Search over biaxial strain in the (11-20) plane for a chosen density of Zr2Al3C4 (P6_3/mmc)

The aim is to find the biaxial strain in the (11-20) plane that brings the density of Zr2Al3C4 (P6_3/mmc) to 4.801 g/cm³, with a tolerance of 0.010 g/cm³. Runs were done with SevenNet-l3i5 in SevenNet. Runs can only be performed at the following settings: -2, -1, 0, +1 and +2 %.

Starting at 0 %, the result is 4.728 g/cm³. The value so far is too low. Since stretching a crystal usually lowers its density, the next run uses -1 %, which gives 4.794 g/cm³. With this, the tolerance is satisfied and the search was stopped.